### Determination of the number of layers that gave SbBr3 (R-3) the wanted band gap

For SbBr3 (R-3), the number of layers was sought at which the band gap equalled 2.363 eV to within 0.009 eV. All runs used PBE+D3(BJ) in VASP. No runs could be made outside the settings 1, 2, 3 and 4 layers.

The starting point was 4 layers. The result was 2.331 eV.

Since the first run was already at the limit of the range and gave too low a value, the remaining settings all lay in one direction. 3 layers was selected next. Result: 2.365 eV.

This was within the tolerance, and the search ended after two runs.